We sought, among 13 crystals that contain indium, one with a mean nearest-neighbour distance of 2.112 Å, within 0.040 Å. The mean nearest-neighbour distance was calculated for one candidate at a time, using r2SCAN in VASP 6.6.1. The table below lists the known mean atomic mass of each candidate.

```
candidate,structure,mean atomic mass (u)
InCuGeSe4,I-4,81.0
In3Ru,P4_2/mnm,111.4
KInO2,R-3m,46.5
Ba4NbInO8,C2/m,63.2
InCd2Ag,F-43m,111.9
GaInO3,cubic perovskite,46.5
Sc2Al2InN5,Immm,32.9
In5Sb4P,R3m,109.2
Ga4InAs5,I-4,76.8
InCu2,P-3m1,80.6
ScIn3,Cu3Au type,97.4
InSiCN,P3m1,42.2
InS,Pnma,73.4
```

The choice of the next candidate was based on earlier results for crystals that contain indium, in which a higher mean atomic mass mostly accompanies a larger mean nearest-neighbour distance.

For KInO2, the first candidate, the calculated mean nearest-neighbour distance is 2.268 Å. Being too high, the value calls for a lower mean atomic mass. For Sc2Al2InN5, with 32.9 u, the result is 2.122 Å. No other candidates were needed, because this crystal meets the target of 2.112 Å within the tolerance.